### Finding the biaxial strain in the (001) plane that gives CsFeS2 (Immm) a target density

Here we search for the biaxial strain in the (001) plane that brings the density of CsFeS2 (Immm) to 3.636 g/cm³ within 0.010 g/cm³, using PBE in Quantum ESPRESSO. Only -3, -1.5, 0, +1.5 and +3 % can be chosen as settings for a run.

At 0 %, the starting point, the result is 3.502 g/cm³.

The value so far is too low. Since stretching a crystal usually lowers its density, the next run uses -3 %, which gives 3.630 g/cm³.

That is within the tolerance, and the search ends here.